A target effective hole mass and where to find it among crystals of space group Amm2

The task is to find, among 8 crystals of space group Amm2, one with an effective hole mass of 0.234 mₑ (within 0.040 mₑ). Candidates are calculated one by one using optB86b-vdW in VASP. Relaxation of the structures was done separately, with PBEsol. From earlier calculations, we already know the minimum direct gap of every candidate. The table lists them.

| candidate | minimum direct gap (eV) |
|---|---|
| ZrGePb2O6 | 2.508 |
| HfTiPb2O6 | 2.272 |
| Sr2ZrGeO6 | 2.801 |
| Ca2ZrGeO6 | 3.321 |
| BaSrZr2O6 | 3.580 |
| Ba2ZrGeO6 | 2.540 |
| Si7Ge | 0.647 |
| ZrTiPb2O6 | 2.234 |

Among crystals of space group Amm2, a larger minimum direct gap has mostly gone with a larger effective hole mass in earlier results. That guides the choice here. The first candidate is Ba2ZrGeO6. Its effective hole mass comes out at 1.489 mₑ. Since the result is too high, we turn to Si7Ge, which has a smaller minimum direct gap (0.647 eV). It gives 0.206 mₑ. That fits the target of 0.234 mₑ. The crystal is found after two runs.